Which of these 12 crystals that contain cadmium has a formation energy of -0.61 eV/atom, within 0.08 eV/atom? The formation energy is calculated with r2SCAN in VASP, one candidate at a time. From earlier calculations, the candidates have the following values of mean nearest-neighbour distance:

| candidate | mean nearest-neighbour distance (Å) |
|---|---|
| MgCdO2 (P3m1) | 2.0225 |
| CdFe6Si (R-3m) | 2.3952 |
| CdAg2SnSe2S2 (P1) | 2.4719 |
| HfCd4SnO8 (P2/m) | 2.1328 |
| MgCdHg8Se10 (P3m1) | 2.6639 |
| Y4CdAgHg2 (R-3m) | 3.1584 |
| CdS (P4_2/mnm) | 2.5181 |
| Nb2Cd3SbP3 (R3m) | 2.5139 |
| CdBiS2I (C2/m) | 2.6820 |
| ZnCd5O6 (P-3m1) | 2.3133 |
| CaCd (CsCl type) | 3.3131 |
| MgCdHgO3 (Cm) | 2.0640 |

In earlier results for crystals that contain cadmium, the ones with a larger mean nearest-neighbour distance have mostly had a higher formation energy too. We use this to pick the next candidate.

The first candidate is HfCd4SnO8, with a formation energy of -1.96 eV/atom. That is too low, so next comes a crystal with a larger mean nearest-neighbour distance: CdBiS2I, at 2.6820 Å. It gives -0.63 eV/atom. That matches the target of -0.61 eV/atom, so the search ends here.